The task: find one of 15 crystals of four elements whose density is 9.8 g/cm³, within 0.1 g/cm³. We calculate candidates one by one with PBE+D3(BJ) in VASP 6.6.1.

We already know the mean atomic mass for each candidate:

| candidate | structure | mean atomic mass (u) |
|---|---|---|
| TaSbP2I2 | P-6m2 | 103 |
| Sc2Bi2Te3S3 | Cm | 99 |
| Ge4TeSe3S4 | P3m1 | 65 |
| TaNb3TeS7 | Cm | 68 |
| ReW2MoSe8 | Pm | 107 |
| HfGeSeS3 | P3m1 | 71 |
| AlInAg2Cl8 | P-1 | 53 |
| BiSbBr2O2 | Imma | 87 |
| Co3Ni2Si3Ge2 | Cmmm | 52 |
| Mo2Te2SeS | P3m1 | 93 |
| VSn2Te3Se3 | P3m1 | 101 |
| WMoTe2Se2 | P-6m2 | 115 |
| CdHgAsI | P3m1 | 129 |
| LiBiSO | P4/nmm | 66 |
| PtWTe2Se2 | P3m1 | 132 |

Earlier results for crystals of four elements show that those with a higher mean atomic mass mostly have a higher density. We use this to guide the choice.

Mo2Te2SeS goes first. It gives 7.3 g/cm³. Below the target. Next comes PtWTe2Se2, with a higher mean atomic mass of 132 u. It gives 9.8 g/cm³. So this crystal is the one we want. The search ends.